Aim: to find the biaxial strain in the (0001) plane at which the minimum direct gap of W3MoSe6S2 (P3m1) reaches 0.65 eV, within 0.02 eV. Method: LDA calculations in SIESTA. Structural relaxation preceded these calculations and was done with PBE+D3(BJ). The available settings are limited to -1.6, -0.8, 0, +0.8 and +1.6 %, and each run uses one of these.

Run 1, at 0 %, gives 0.81 eV.

The value exceeds the target, and one run does not show which way to go, so +1.6 % is tried next. It gives 0.64 eV. The value is within the tolerance, which ends the search after two runs.